## Minimum direct gap search among crystals that contain nitrogen

The minimum direct gap of 16 crystals that contain nitrogen is calculated one by one with r2SCAN+D4 (unnamed code) until one reaches 5.29 eV within 0.20 eV. Candidates with their formation energy, as calculated before:

\begin{tabular}{lr}
\hline
candidate & formation energy (eV/atom) \\
\hline
Si3N4 (P31c) & -1.341 \\
CsCN (Amm2) & -0.419 \\
AlN (wurtzite) & -1.684 \\
Ga3AlN4 (C2/m) & -0.566 \\
Al2In3N5 (I-4m2) & -0.683 \\
HgH4C3NCl2 (P-1) & -0.314 \\
Si3N4 (Fd-3m) & -1.206 \\
GaN (zinc blende) & -0.714 \\
HgH4C3NF2 (P-1) & -0.518 \\
Ga5AsP3N (Imm2) & -0.398 \\
SiBPN4 (R3) & -0.992 \\
GaBPN (P-6m2) & -0.154 \\
Al2PN (Pmn2\_1) & -0.913 \\
GaBAsN (P-6m2) & 0.077 \\
GaIn2N3 (P3m1) & -0.255 \\
LiBeN (P2\_1/c) & -1.031 \\
\hline
\end{tabular}

For crystals that contain nitrogen, earlier results give a trend: where the formation energy is higher, the minimum direct gap is mostly smaller. The choice of candidates follows this. Began with HgH4C3NF2, which gives 2.80 eV. Below target, so lower formation energy next: Si3N4 (Fd-3m), formation energy -1.206 eV/atom, gives 4.08 eV. This is too low, so the next candidate has a lower formation energy: Si3N4 (P31c), with -1.341 eV/atom. It gives 5.41 eV. That meets the target of 5.29 eV, so this crystal is the one looked for. Stopped after three runs.